Which of these 13 crystals of two elements has a maximum zone-centre phonon frequency without LO shift of 291.59 cm⁻¹, give or take 10.00 cm⁻¹? We work through them one by one with PBEsol runs in the unnamed code.

From earlier calculations we already know the mean nearest-neighbour distance for every candidate. Here they are:

| candidate | structure | mean nearest-neighbour distance (Å) |
|---|---|---|
| Th2Cu | I4/mcm | 2.97 |
| MnAl | CsCl type | 2.52 |
| GaN | wurtzite | 1.95 |
| AlSb | Cmcm | 2.80 |
| ScTe | NiAs type | 2.91 |
| ThNi5 | P6/mmm | 2.48 |
| Ta3W2 | Fmmm | 2.74 |
| BaSe3 | P-42_1m | 2.63 |
| MgO | zinc blende | 1.98 |
| LiAu5 | F-43m | 2.85 |
| Cu2Ir | CdI2 type | 2.54 |
| CoSn | NiAs type | 2.56 |
| Fe3Co | P4/mmm | 2.43 |

Earlier results for crystals of two elements show that those with a larger mean nearest-neighbour distance mostly have a lower maximum zone-centre phonon frequency without LO shift, which helps pick the next candidate. First candidate: MgO, with a maximum zone-centre phonon frequency without LO shift of 495.01 cm⁻¹. Since the value exceeds the target, the next candidate is Fe3Co, whose mean nearest-neighbour distance is larger at 2.43 Å. Its result is 287.82 cm⁻¹. That settles it: this is the crystal we were looking for.